This search looked among 11 crystals that contain aluminium for one with a minimum direct gap of 0.429 eV, within 0.100 eV. Candidates were calculated one after another using PBE+D3 in GPAW 26.7.0. Before these calculations, all structures were relaxed with PBE.

The table below gives the known mean atomic mass of each candidate.

| candidate | mean atomic mass (u) |
|---|---|
| Al3InAs4 (Pm) | 62 |
| AlGa5As6 (P3m1) | 69 |
| GaAl3As4 (Pm) | 56 |
| AlN (P6_3/mmc) | 20 |
| AlGaO3 (R-3) | 29 |
| AlBAs2 (P-4m2) | 47 |
| AlGa3As2P2 (Pm) | 56 |
| Al6As5P (Cm) | 47 |
| AlInAs2 (P-4m2) | 73 |
| Al2Ga4As3P3 (P-4m2) | 54 |
| MgZnAl4O8 (F-43m) | 23 |

The choice of the next candidate was guided by earlier results for crystals that contain aluminium: in these, a higher mean atomic mass was mostly found together with a smaller minimum direct gap.

1. The first candidate was AlN, with a minimum direct gap of 3.225 eV.
2. The result was above the target, and the next candidate was chosen with a higher mean atomic mass. This was GaAl3As4 (56 u), which gave 1.049 eV.
3. From the last two results, a straight line pointed to a mean atomic mass of about 66 u. The remaining crystal closest to this was AlGa5As6, with 69 u. Its result was 0.364 eV.

The value was within the tolerance, so this crystal was taken as the result of the search.